Aim: find the pressure at which InCuSn (P4mm) has a lattice parameter c of 12.2474 Å, within 0.0200 Å, using SCAN in VASP 6.6.1. Calculations can be done at 0, 1, 2 and 4 GPa and at no other settings.

The first run, at 2 GPa, gives 12.1019 Å. The value so far is too low. Since pressure usually shortens the lattice parameters, the next run uses 1 GPa, which gives 12.1428 Å. Still short of the target, the search goes further to 0 GPa: 12.2483 Å. The target, 12.2474 Å, is reached within tolerance, so the search ends here after three runs. Exactly 12.2474 Å would lie at about 0.01 GPa, interpolated between runs.